The target is a formation energy of -1.1504 eV/atom, with a tolerance of 0.0800 eV/atom, and the candidates are 8 crystals that contain tin. Their formation energy is calculated individually with SevenNet-l3i5+D3(BJ) in SevenNet.

The candidates are listed below with their mean atomic mass, which is known beforehand.

| candidate | structure | mean atomic mass (u) |
|---|---|---|
| Mg2SnO4 | P-3m1 | 33 |
| SnS2 | CdI2 type | 61 |
| SiGeSn2O8 | I-4m2 | 39 |
| HfSn2Se4S2 | Cm | 88 |
| BaSrTiSnO6 | I-4 | 49 |
| In2Cd3SnO8 | Cm | 58 |
| Ca4HfSn3O12 | P-1 | 44 |
| BaSrTiSnO6 | P4mm | 49 |

The selection relies on a trend found earlier for crystals that contain tin: a higher mean atomic mass mostly accompanies a higher formation energy.

1. The search begins with SnS2. Its formation energy is -0.5410 eV/atom.
2. Too high a result calls for a lower mean atomic mass. The candidate BaSrTiSnO6 (I-4), at 49 u, gives -2.7652 eV/atom.
3. A linear estimate from the last two results puts the target near a mean atomic mass of 58 u. The closest remaining candidate is In2Cd3SnO8, with 58 u, which yields -1.3459 eV/atom.

The three runs made did not yield the wanted crystal. Its mean atomic mass is expected to lie between 58 u and 61 u, an estimate based on the results so far and on the rule that directed the search. Every untried candidate lies outside this interval. The closest value obtained was -1.3459 eV/atom, for In2Cd3SnO8.